Finding a suitable effective hole mass among crystals of space group I4/mmm

The aim is to find, among 13 crystals of space group I4/mmm, a crystal with an effective hole mass of 2.0 mₑ, allowing 0.1 mₑ. Calculations with PBE in GPAW 26.7.0 are done for one candidate after another. As a starting point, the following table gives the band gap of each candidate, taken from earlier calculations.

| candidate | band gap (eV) |
|---|---|
| Al2GaN3 | 2.4 |
| BaS2 | 1.6 |
| Sr4P2O | 1.3 |
| CsRb3H2Br2 | 2.8 |
| Li2CN2 | 3.7 |
| Na3AuCl4 | 0.3 |
| Sr2CaMgF8 | 6.2 |
| K2NaCl3 | 4.9 |
| Sr2CaCl6 | 4.1 |
| Cs4CaSn2PbBr12 | 1.3 |
| BaLi2Se2 | 1.7 |
| CaPb2Cl6 | 2.4 |
| BaCu2Se2 | 0.4 |

Earlier results for crystals of space group I4/mmm show that those with a larger band gap mostly have a larger effective hole mass. This trend guides the choice among the candidates.

Starting with Li2CN2, we obtain an effective hole mass of 1.2 mₑ. Since the value is too low, we move to a crystal with a larger band gap, namely K2NaCl3 at 4.9 eV. Its result is 2.0 mₑ. The search thus ends with this crystal, which matches the target of 2.0 mₑ within the tolerance. In total it took two runs.